**Searching crystals that contain antimony for a chosen mean nearest-neighbour distance**

The goal was to find, among 10 crystals that contain antimony, a crystal with a mean nearest-neighbour distance of 1.79 Å, give or take 0.02 Å. Candidates were calculated one by one with PET-MAD-S 1.6 in UPET 0.3.1.

The table gives the mean atomic mass of each candidate, known in advance.

| candidate | structure | mean atomic mass (u) |
|---|---|---|
| Ga3In2Sb3P2 | Imm2 | 86.6 |
| In4SbAsP2 | Pmm2 | 89.7 |
| Ga4Sb3As2N3 | Cm | 69.7 |
| In4SbAs2N | Pm | 93.1 |
| Sr4RhSbO8 | C2/m | 50.2 |
| BiSb | P2/m | 165.4 |
| B5Sb2N3 | R3m | 34.0 |
| Al3In3Sb2AsP3 | Pmm2 | 69.7 |
| CuSbF4 | Cmmm | 43.5 |
| Al5Sb2As2P | R3m | 55.9 |

The choice of candidates drew on a pattern seen earlier in crystals that contain antimony: where the mean atomic mass was higher, the mean nearest-neighbour distance was mostly larger as well.

First came CuSbF4, and its mean nearest-neighbour distance turned out to be 2.16 Å. Too high, and the search moved to a lower mean atomic mass, choosing B5Sb2N3 (34.0 u), which gave 1.79 Å. This was the crystal in question, since its value lay within the tolerance of the target.